Among 11 crystals of space group I-42m, which one has a formation energy of -1.834 eV/atom, within 0.100 eV/atom? Calculations with MACE-MPA-0 in MACE check one candidate at a time. Each candidate has a known volume per atom from earlier calculations. See the table.

```json
[
  {"candidate": "CaHf2PbO6", "volume per atom (Å³)": 13.653},
  {"candidate": "ScAl2InO6", "volume per atom (Å³)": 9.949},
  {"candidate": "Zr2HfSnO8", "volume per atom (Å³)": 11.698},
  {"candidate": "Zr2InAgO6", "volume per atom (Å³)": 13.501},
  {"candidate": "HfZnCu2Se4", "volume per atom (Å³)": 23.672},
  {"candidate": "BaZr2SnO6", "volume per atom (Å³)": 14.810},
  {"candidate": "Mn2GaAgTe4", "volume per atom (Å³)": 32.162},
  {"candidate": "HfMnCu2S4", "volume per atom (Å³)": 20.604},
  {"candidate": "SrHf2PbO6", "volume per atom (Å³)": 14.093},
  {"candidate": "AlNi2AgTe4", "volume per atom (Å³)": 27.298},
  {"candidate": "SrCaPb2O6", "volume per atom (Å³)": 14.869}
]
```

Earlier results for crystals of space group I-42m help here. In these, the formation energy is mostly higher when the volume per atom is larger.

1. First candidate: CaHf2PbO6. Result: -3.119 eV/atom.
2. This is too low, so we need a larger volume per atom. HfZnCu2Se4 has 23.672 Å³. Its result is -0.614 eV/atom.
3. From the last two results, a straight line points to a volume per atom near 18.792 Å³. HfMnCu2S4 is nearest among the rest, at 20.604 Å³. It gives -0.768 eV/atom.
4. Above the target. The next candidate, SrHf2PbO6, has a smaller volume per atom of 14.093 Å³. It gives -3.144 eV/atom.
5. That is too low. So a crystal with a larger volume per atom is next: SrCaPb2O6, with 14.869 Å³. It gives -1.828 eV/atom.

This is the crystal we were looking for.